Which of 13 crystals of space group Pc has a minimum optical phonon frequency of 81.4 cm⁻¹, within 4.0 cm⁻¹? I worked through them one at a time with PET-OMat-S calculations in UPET.

The table below lists the bulk modulus of every candidate, as known from earlier calculations.

```
candidate   bulk modulus (GPa)
ZrWO4                    212.4
La2ZnAg2Sn                54.5
HfVS4                     88.7
HfWO4                    178.9
CsRbBr8                    4.5
Mg2SiGeN4                156.5
Mg2GeSnN4                128.1
Zn2SiGeN4                176.0
HfWN2O2                  226.8
Nb4Bi2SbAs               121.7
HfNbO4                   201.7
ZrVO4                    191.0
TaNbSbAs                 146.1
```

For crystals of space group Pc, earlier results show that those with a higher bulk modulus mostly have a higher minimum optical phonon frequency, so I used that to guide the choice.

I began with Mg2GeSnN4. Its minimum optical phonon frequency comes out at 121.1 cm⁻¹. With the value too high, the next candidate is La2ZnAg2Sn, with a lower bulk modulus (54.5 GPa). It yields 40.8 cm⁻¹. Linearly, the last two results point to a bulk modulus of about 91.7 GPa. The nearest remaining crystal is HfVS4 with 88.7 GPa. It comes out at 81.2 cm⁻¹. This crystal is the one I was searching for.